**A screen of crystals that contain sulfur for a chosen c-axis lattice thermal conductivity at 300 K**

Using the unnamed code with PBEsol, we calculate the c-axis lattice thermal conductivity at 300 K of 9 crystals that contain sulfur one at a time, until one reaches 8.63 W/(m K) within 0.20 W/(m K). Below, each candidate is listed with its transverse speed of sound from earlier calculations.

```
candidate          transverse speed of sound (km/s)
Hg4Te2SeS (P3m1)                                1.3
Cd4Te2SeS (P3m1)                                1.6
Zn6Te3Se2S (P3m1)                               2.2
Zn4Te2SeS (P3m1)                                2.2
Cd2HgS3 (P3m1)                                  1.7
Zn3CdSeS3 (P3m1)                                2.4
Hg2SeS (I-42d)                                  1.4
MgHg4S5 (I-4m2)                                 1.6
Ba3SeS2 (P-3m1)                                 2.3
```

Earlier results for crystals that contain sulfur show that those with a higher transverse speed of sound mostly have a higher c-axis lattice thermal conductivity at 300 K. This guides the choice of candidates.

Starting from Hg2SeS, the calculated c-axis lattice thermal conductivity at 300 K is 1.05 W/(m K). With the result too low, we turn to Zn3CdSeS3, which has a higher transverse speed of sound (2.4 km/s). Result: 8.49 W/(m K). That matches the target of 8.63 W/(m K), and the search among crystals stops here.